The question is which of 10 crystals that contain phosphorus has a maximum zone-centre phonon frequency without LO shift of 1051.2 cm⁻¹, within 30.0 cm⁻¹. The maximum zone-centre phonon frequency without LO shift was calculated for one candidate at a time, with PBEsol in the unnamed code. The mean nearest-neighbour distance of each candidate is known from earlier calculations and is listed below.

```
candidate    structure  mean nearest-neighbour distance (Å)
B4PN3             P3m1                                1.606
Al6SbAsP4         C222                                2.409
Ga2AsP              Cm                                2.379
Al4AsP3            R3m                                2.377
SiSnP2           I-42d                                2.393
In2BAsP2            Cm                                2.198
CuP2            P2_1/c                                2.209
AlIn2AsP2           Cm                                2.444
InP        zinc blende                                2.545
ZnSiP2           I-42d                                2.278
```

For crystals that contain phosphorus, previous results indicate that the mean nearest-neighbour distance and the maximum zone-centre phonon frequency without LO shift tend to move in opposite directions: where the mean nearest-neighbour distance is larger, the maximum zone-centre phonon frequency without LO shift is mostly lower. This informs the order of candidates.

For the first candidate, SiSnP2, the maximum zone-centre phonon frequency without LO shift comes out as 483.4 cm⁻¹.

Too low, so B4PN3 was next, as its mean nearest-neighbour distance of 1.606 Å is smaller. The result was 1120.7 cm⁻¹.

Since the result is above the target, I chose a crystal with a larger mean nearest-neighbour distance, namely In2BAsP2 (2.198 Å), which gave 674.2 cm⁻¹.

I have to report that the search did not turn up the crystal. From the data collected so far, and following the selection rule, its mean nearest-neighbour distance ought to lie between 1.606 Å and 2.198 Å. No candidate that has not yet been tried sits in that window. For reference, the closest result was 1120.7 cm⁻¹ for B4PN3.